To find a crystal among 9 crystals that contain indium whose volume per atom equals 11.240 Å³ within 0.600 Å³, we calculated the volume per atom candidate by candidate using PBEsol in Quantum ESPRESSO. As a guide to the search, the table below lists the mean atomic mass of each candidate, which is already known.

\begin{tabular}{lrr}
\hline
candidate & structure & mean atomic mass (u) \\
\hline
Al2InB3N6 & Cm & 23.8 \\
K2InAs & P6\_3/mmc & 67.0 \\
In3BAs4 & Cm & 81.9 \\
In5As4P & R3m & 90.5 \\
InAgO & P4/mmm & 79.6 \\
In2CuAg9Sn4 & Cm & 108.7 \\
Al3Ga2InN6 & P1 & 34.9 \\
In3As2N & I-4m2 & 84.7 \\
La2GaInNi8 & P-6m2 & 77.7 \\
\hline
\end{tabular}

Earlier results for crystals that contain indium show that those with a higher mean atomic mass mostly also have a larger volume per atom, and this trend guided the choice among the candidates.

We began with La2GaInNi8, for which the calculation yields 15.059 Å³. As the value lies above the target, the search continued with K2InAs, which has a lower mean atomic mass of 67.0 u and gives 31.428 Å³. Contrary to the rule of thumb, the result for K2InAs moved away from the target, indicating that the mean atomic mass is not the sole factor, and the search continued with the remaining candidates. As the value lies above the target, the search continued with Al2InB3N6, which has a lower mean atomic mass of 23.8 u and gives 8.730 Å³. Going by a linear estimate through the last two results, the target lies at a mean atomic mass near 28.6 u. Among the remaining crystals, Al3Ga2InN6 is closest with 34.9 u, and it gives 11.524 Å³. The crystal thus meets the target of 11.240 Å³ within the tolerance and is the one the search was aimed at.